At which share of Sb replaced by As does InSb (zinc blende) have a maximum zone-centre vibration frequency of 201.86 cm⁻¹? We accept a deviation of 1.00 cm⁻¹. The calculations use PET-MAD-S 1.6 in UPET. You can run the calculation at 0, 25, 50, 75 and 100 %, but at no other setting.

At 0 %, the first run gives 175.34 cm⁻¹. The first setting was at the edge of the range. Its result is too low. The remaining settings all lie on one side of it. Next comes 50 %, which gives 198.48 cm⁻¹. The last step went the right way, but not far enough. We go further, to 75 %. This gives 202.21 cm⁻¹. This is within the tolerance, so the search ends.